For MoSi2 (I4/mmm), the pressure was sought at which the mean nearest-neighbour distance equals 2.541 Å, within 0.001 Å. The answer was obtained from LDA calculations in CP2K 2026.2. The answer has to be looked for among 0, 3, 6 and 12 GPa, since runs are possible at these settings only.

A first run was made at 0 GPa and gave 2.569 Å. So far the value is too high. The next setting, 3 GPa, was picked on the side indicated by the fact that pressure usually brings the atoms closer together, and it gave 2.562 Å. The last two runs, joined by a straight line, reach the target at about 12.0 GPa. The run at 12 GPa, the nearest available setting, gave 2.541 Å. The target of 2.541 Å is met within the tolerance, so no further runs were needed.